We look for the pressure that brings the mean nearest-neighbour distance of NbPCl (P-6m2) to 2.4887 Å, with a tolerance of 0.0020 Å. The calculations use vdW-DF-C09 as implemented in SIESTA. Runs are only possible at the following settings: 0, 1.5, 3 and 6 GPa.

We start at 0 GPa, which gives 2.5078 Å.

It is well established that pressure usually brings the atoms closer together. With the current value too high, the sensible next choice is 3 GPa, and it yields 2.4953 Å.

A straight line through the last two runs reaches the target at about 4.6 GPa. The nearest available setting is 6 GPa, which gives 2.4838 Å.

This search finds no suitable setting. The closest result is 2.4838 Å, from 6 GPa, and it belongs to the neighbouring pair 3 GPa and 6 GPa, whose results lie on either side of the target of 2.4887 Å without either being within the tolerance. A straight line between them reaches the target at roughly 4.7 GPa.